Search over share of Ag replaced by Cu for a chosen lattice parameter c of CoAg (WC type)

Which share of Ag replaced by Cu brings the lattice parameter c of CoAg (WC type) to 4.32 Å, give or take 0.01 Å? The answer comes from LDA calculations in GPAW. The data set covers 0, 25, 50, 75 and 100 % and no intermediate settings.

The first run, at 75 %, gives 4.19 Å. One run cannot show the direction, and this one came out too low. The next run, at 25 %, gives 4.32 Å. With the target of 4.32 Å met within the tolerance, the search ends.